The task was to find, by calculation with r2SCAN in the unnamed plane-wave code, the isotropic strain at which Sn (diamond) has a volume per atom of 36.54 Å³ within 0.20 Å³. Keep in mind that we can run it at 0, +0.5, +1, +1.5, +2, +2.5 and +3 %, and at no other setting.

The first run, at 0 %, gave 35.39 Å³. Up to now the value is too low. It is known that a stretched lattice has more volume per atom. Following that, the search moves on to +1.5 %, where the result is 37.01 Å³. A linear estimate from the last two runs gives about +1.06 %. The next run was therefore at +1 %, the nearest available setting, with a result of 36.46 Å³. This result is close enough to 36.54 Å³, so no further runs are needed. The search took three runs in total.

The table below lists every run from the steps above, in the order they were done.

```
strain (%)  volume per atom (Å³)
0                          35.39
1.5                        37.01
1                          36.46
```